Progress on matching a set minimum direct gap among crystals that contain lutetium

The question for this part of the work was which of 12 crystals that contain lutetium reaches a minimum direct gap of 4.84 eV, within 0.20 eV. We answered it with HSE06@PBE calculations in GPAW 26.7.0, one candidate after another. All calculations start from structures that had previously been relaxed with PBEsol. We started from the known mean atomic mass of all candidates, given in the table below.

| candidate | mean atomic mass (u) |
|---|---|
| LuPO4 (P6_222) | 45 |
| Lu2Pb2O7 (C2/m) | 80 |
| LiLuO2 (I4_1/amd) | 53 |
| LuBi2BrO4 (P4/mmm) | 92 |
| Lu2H2C (I-4m2) | 73 |
| LiLuF4 (P2/c) | 43 |
| Lu2AlGaS5O (Cm) | 62 |
| LaLuSi2O7 (C2) | 44 |
| LuGa2BiO6 (P4/mmm) | 62 |
| Lu2Si2O7 (C2/m) | 47 |
| LuYBi2O6 (P3m1) | 78 |
| Lu2YAlO6 (R32) | 56 |

Since earlier work on crystals that contain lutetium found that a higher mean atomic mass usually accompanies a smaller minimum direct gap, the candidates were chosen with this in mind. Our starting point was Lu2Pb2O7, for which the calculation gave 2.58 eV. That was lower than wanted, so the search continued with Lu2AlGaS5O, which has a lower mean atomic mass at 62 u. Its result was 2.01 eV. With Lu2AlGaS5O, the result moved away from the target instead of toward it, a reminder that the mean atomic mass does not decide everything. The search continued. As that fell short of the target, LaLuSi2O7 followed, a crystal with a lower mean atomic mass (44 u), and it gave 6.75 eV. The last two results, joined by a straight line, suggest a mean atomic mass of about 51 u. The nearest remaining candidate is LiLuO2 (53 u), for which we found 6.45 eV. The result was too high. We therefore chose a candidate with a higher mean atomic mass, Lu2YAlO6 with 56 u, and obtained 4.97 eV. This is the crystal that was sought, so the search ended here after five runs.